The substitution energy of iridium-doped crystals: a search for a target value

Calculations with SevenNet-l3i5 in SevenNet 0.13.0 are used to search 11 iridium-doped crystals. The target is a substitution energy of 2.427 eV, with a tolerance of 0.300 eV. One candidate is calculated at a time. For each candidate, the distance to the site's neighbours has already been calculated. We collect these values here.

| candidate | crystal structure | defect | mean distance to neighbours (Å) |
|---|---|---|---|
| Ru | fcc | Ir-doped, cell of 27 atoms | 2.71 |
| CuInS2 | I-42d | Ir-doped, cell of 32 atoms | 2.27 |
| Cu3Pt | Cu3Au type | Ir-doped, cell of 32 atoms | 2.63 |
| Hf4Co7Ge6 | Im-3m | Ir-doped, cell of 34 atoms | 2.57 |
| TaNO | C2/m | Ir-doped, cell of 36 atoms | 2.02 |
| Ni3Pt | Cu3Au type | Ir-doped, cell of 32 atoms | 2.55 |
| AlRu | CsCl type | Ir-doped, cell of 32 atoms | 2.63 |
| Co | fcc | Ir-doped, cell of 27 atoms | 2.53 |
| Cu2ZnSnSe4 | I-4 | Ir-doped, cell of 40 atoms | 2.41 |
| Co3Ru | P6_3/mmc | Ir-doped, cell of 24 atoms | 2.55 |
| Ta2O5 | Cmmm | Ir-doped, cell of 28 atoms | 1.97 |

Among iridium-doped crystals, a larger distance to the site's neighbours mostly goes with a lower substitution energy. We use this to guide the search.

A first calculation, for Ir-doped Cu3Pt, gives a substitution energy of 1.442 eV.

This is too low. The next candidate should have a smaller distance to the site's neighbours. We take Ir-doped Ni3Pt, with a distance to the site's neighbours of 2.55 Å. It gives 0.478 eV.

The result for Ir-doped Ni3Pt moved away from the target, against the rule of thumb. The distance to the site's neighbours is not all that counts. The search continues. To bring the value up, I pick Ir-doped Cu2ZnSnSe4, with a smaller distance to the site's neighbours (2.41 Å), and get 2.270 eV.

This crystal meets the requirement, and the search ends.